## Determination of the pressure at which Ta3NbSi4 (Pmmm) attains a prescribed lattice parameter a

At which pressure does the lattice parameter a of Ta3NbSi4 (Pmmm) come to 3.50 Å, within 0.01 Å? Calculations with PET-OMAD-S, carried out in UPET, are used to answer this. Calculations can be carried out only at the following settings: 0, 5, 10 and 20 GPa.

Starting at 0 GPa, the calculation gives 3.58 Å. With the value too high, the choice of the next setting follows from physics: pressure usually shortens the lattice parameters. The run at 5 GPa gives 3.55 Å. A straight line through the last two runs reaches the target at about 13.3 GPa. The nearest available setting is 10 GPa, which gives 3.53 Å. Drawing a straight line through the last two points puts the target near 17.5 GPa. The next run is therefore made at 20 GPa, the nearest available setting, and gives 3.49 Å. This lies within the tolerance of the target value, and no further runs are needed.